The aim was to find, among 16 crystals of space group P3m1, a crystal with a mean nearest-neighbour distance of 2.06 Å within 0.04 Å. Calculations used SevenNet-0 in SevenNet, one candidate after another.

The known mean atomic mass of every candidate is listed below.

```
candidate   mean atomic mass (u)
Zr2Nb4C3N3                  52.7
TaWMoP3                     92.3
In2CuAg                    100.3
InCuO2                      52.6
Al4InBN6                    26.5
HfSi3O8                     32.6
LiScS2                      29.0
In3As2N                     84.7
Ga2SbAs                     84.0
Nb3Mn8Al                    62.1
Cd3HgSe2S2                  95.0
Cd2TeSe                    107.8
AuSbTe2                    143.5
LaGdO3                      68.8
AlGa2SbP2                   58.4
TiWN                        81.9
```

The choice of candidates followed a trend from earlier results for crystals of space group P3m1. In these, the mean atomic mass and the mean nearest-neighbour distance mostly rise together.

The first candidate is Nb3Mn8Al. Its mean nearest-neighbour distance is 2.49 Å.

To lower the result, we chose Al4InBN6, whose mean atomic mass is lower (26.5 u). This gives 1.84 Å.

The linear estimate for the mean atomic mass is 38.5 u. Among those left, HfSi3O8 is closest, at 32.6 u. Its value is 1.65 Å.

HfSi3O8 does not follow the rule of thumb, since its result lies further from the target. The mean atomic mass is not the only factor. To raise the result, we chose AlGa2SbP2, whose mean atomic mass is higher (58.4 u). This gives 2.41 Å.

A linear estimate places the target near a mean atomic mass of 46.5 u. The closest remaining candidate is InCuO2, with 52.6 u, which gives 2.08 Å.

This crystal meets the target of 2.06 Å, and the search ends.